### AlB7P8 (Pmm2): finding the pressure that gives a wanted lattice parameter c

At what pressure does the lattice parameter c of AlB7P8 (Pmm2) reach 5.753 Å, within 0.002 Å? Calculations with rev-vdW-DF2 in Quantum ESPRESSO were used to find out. Calculations are available only at the following settings: 0, 1, 2 and 4 GPa.

A first calculation at 1 GPa yields 5.783 Å. The value so far is too high. Since pressure usually shortens the lattice parameters, the next setting to try is 2 GPa, which gives 5.772 Å. A straight line through the last two runs reaches the target at about 3.7 GPa. The nearest available setting is 4 GPa, which gives 5.754 Å. The search is finished: the result lies within the tolerance, reached in three runs.

The following table gathers the runs described above, listed in the sequence in which they were made.

| pressure (GPa) | c (Å) |
|---|---|
| 1 | 5.783 |
| 2 | 5.772 |
| 4 | 5.754 |